My aim was to find a crystal among 13 crystals of 5 elements with a formation energy of -0.5198 eV/atom, allowing a deviation of 0.1000 eV/atom. Each candidate was calculated separately with PBEsol in Quantum ESPRESSO. Earlier calculations give the mean nearest-neighbour distance for every candidate. I list them below.

```
candidate	structure	mean nearest-neighbour distance (Å)
BaNaSrClO6	F-43m	1.9672
TiTa2Nb2MoN6	P-6	2.0563
Zr2HfMoC2N2	Cm	2.2276
InNi2Au2Pd2Ge	P3m1	2.5807
Al4Cu2AsPSe4	C222	2.3804
SrCaScGeO6	F-43m	2.0664
BaSrTiSnO6	Pmmm	2.1450
Al8SiCS2N4	Amm2	2.0102
ZrHf2TiNb2N6	C2	2.1742
ZrTi2TaSi6Ge2	C2	2.5674
LaYScAlO6	R3	2.0215
YScAlInN4	Cm	2.1853
Sc2TaNbFe2Ru2	Pma2	2.6455
```

I chose the next candidate based on earlier results for crystals of 5 elements, where a larger mean nearest-neighbour distance usually comes with a higher formation energy. The first candidate I calculated was TiTa2Nb2MoN6, and its formation energy came out as -1.2965 eV/atom. The value was too low. I therefore picked YScAlInN4, with a larger mean nearest-neighbour distance of 2.1853 Å, and got -1.1702 eV/atom. This was too low, so I chose a crystal with a larger mean nearest-neighbour distance next: Al4Cu2AsPSe4, whose mean nearest-neighbour distance is 2.3804 Å. It gave -0.5562 eV/atom. That meets the target of -0.5198 eV/atom within the tolerance, so this is the crystal I wanted, found after three runs.